The target is a maximum zone-centre phonon frequency without LO shift of 704.0 cm⁻¹ for SnO2 (rutile), within 0.3 cm⁻¹. The setting to vary is the strain along [001] under uniaxial stress. Each run uses MACE-MPA-0 in MACE 0.3.16. We can run the calculation at -3, -1.5, 0, +1.5 and +3 %, and at no other setting.

First run: at 0 %, the value is 706.4 cm⁻¹. The value lies above the target. The direction is not yet known. So we try +3 %, which gives 704.1 cm⁻¹. This is within the tolerance. The search ends.